The aim is to find the pressure that brings the lattice parameter a of Si7Ge3Sn4 (R3m) to 4.0334 Å, within a tolerance of 0.0050 Å. The calculations are carried out with GFN1-xTB in tblite. The accessible settings are limited to 0, 1.5, 3 and 4.5 GPa, and the answer is therefore confined to these values.

The first run, at 0 GPa, gave 4.1295 Å. The present result is too high, and because pressure usually shortens the lattice parameters, the appropriate side of the range is clear. The next run, at 1.5 GPa, returned 4.0937 Å. A linear estimate from the last two results places the target near 4.0 GPa. The run at 4.5 GPa, the closest setting available, gave 4.0351 Å. This result falls within the accepted tolerance around the target of 4.0334 Å. No further setting was tested.